This section finds the strain along [010] under uniaxial stress at which the volume per atom of Rh2Sn (Pnma) comes to 16.267 Å³, within 0.007 Å³, using calculations with PET-OMat-S in UPET. Calculations are available only at -1, 0, +1 and +2 %.

The calculation at 0 %, the first in the series, gives 16.176 Å³. So far the value is too low. It is known that stretching a crystal usually gives it more volume, and this points to +2 % as the next setting. The calculation there gives 16.266 Å³. The result is within the tolerance, and with that the search is complete after two runs.